## A worked search: matching a target static permittivity among crystals that contain silicon

Here we search 11 crystals that contain silicon for one with a static permittivity of 9.17, with a tolerance of 0.60. Each step is a PBEsol calculation in Quantum ESPRESSO for a single candidate. Here is the band gap for each candidate, as found in earlier calculations.

```
candidate              band gap (eV)
TaIrSi (half-Heusler)            0.7
SiGeO4 (F-43m)                   4.3
ZrSiGe4N8 (R3m)                  1.8
GeSiC2 (Cm)                      2.3
Hf3Si3N8 (R3)                    2.7
MgSiAs2 (Pna2_1)                 1.3
Rb2SiF6 (Fm-3m)                  7.2
AlIn2Si3C3N3 (P31m)              2.3
Si3Ge3N8 (P-6)                   3.2
SiO2 (P4_32_12)                  5.6
SiGe3C4 (P-43m)                  1.7
```

Earlier results tell us something helpful about crystals that contain silicon: those with a larger band gap mostly have a lower static permittivity. We let this guide the search.

Starting with MgSiAs2, we get a static permittivity of 12.42. To bring the value down toward the target, we try GeSiC2, with a larger band gap of 2.3 eV. The result is 10.88. A linear estimate from the last two results suggests a band gap of about 3.4 eV. Among the crystals still left, Si3Ge3N8 is nearest, at 3.2 eV. Its result is 9.18. This is within the tolerance of the target, so this crystal is the one we were looking for.